We look for the pressure at which Ta2MoO8 (Cmm2) has a lattice parameter a of 3.791 Å. A result within 0.004 Å of this counts as a match. All runs use PET-OMat-S in UPET. It helps to know from the start that runs are possible only at 0, 5, 10 and 15 GPa and at no setting in between.

Our first calculation is at 15 GPa, and the result is 3.736 Å. The value so far is too low. We know that pressure usually shortens the lattice parameters, so the next setting should lie on the side this points to. We try 10 GPa, which gives 3.762 Å. A straight line through the last two runs reaches the target at about 4.4 GPa. The nearest setting available is 5 GPa, and it gives 3.792 Å. Because this is within the tolerance, the search is finished after three runs.

Here is a summary of each run in this example, in the same order as they were carried out.

```
pressure (GPa)  a (Å)
15              3.736
10              3.762
5               3.792
```